The aim was to find the pressure at which the lattice parameter a of HgSe (zinc blende) reached 6.064 Å, within 0.004 Å. Calculations with Stillinger-Weber in LAMMPS were used. Runs were possible only at 0, 0.5, 1 and 2 GPa.

At 1 GPa, the first run gave 6.046 Å.

It is known that pressure usually shortens the lattice parameters. Because the current value was too low, 0.5 GPa was chosen next. It gave 6.065 Å.

As this lay within the tolerance, the search stopped here, having used two runs.